This search looks for the strain along [0001] under uniaxial stress at which the density of ZrTa2C3 (P-3m1) comes to 11.762 g/cm³, within 0.005 g/cm³. Each run uses PET-OMAD-S in UPET 0.3.1. Only the values 0, +0.8, +1.6 and +2.4 % can be sampled in the calculations.

At 0 %, the first run gives 11.831 g/cm³. The value so far is too high. We know that stretching a crystal usually lowers its density. The next run therefore used +1.6 %. It gave 11.760 g/cm³. This is within the tolerance of the target. The search ends here. By interpolation, the value would be exactly 11.762 g/cm³ at about +1.555 %.